At which biaxial strain in the (0001) plane does the in-plane stress of MoSe2 (P6_3/mmc) reach 1.4 GPa, within 0.3 GPa? Calculations with PET-MAD-S 1.6+D3(BJ) in UPET 0.3.1 answer this. Runs could be performed at -1.6, -0.8, +0.8 and +1.6 % and at no other settings.

The first run, at -0.8 %, gives -1.5 GPa. Here the value was too low, and more stretching needs more tensile stress. The next setting chosen on that basis was +0.8 %, giving 1.4 GPa. Since this is within the tolerance of the target value, the search was complete after two runs.